### Finding the biaxial strain in the (110) plane that gives GaIn3Se4 (I422) a chosen mean nearest-neighbour distance

We ask at which biaxial strain in the (110) plane the mean nearest-neighbour distance of GaIn3Se4 (I422) reaches 2.797 Å, within 0.001 Å, and answer with PBEsol calculations in VASP. We restrict the search to -2.4, -1.2, 0, +1.2 and +2.4 %, since these are the only settings at which a run is possible.

At 0 %, our first run yields 2.791 Å. The last value is too low, and stretching a crystal usually moves its atoms apart. So we step to +2.4 %, where the calculation returns 2.797 Å. With this value inside the tolerance, the search is complete after two runs.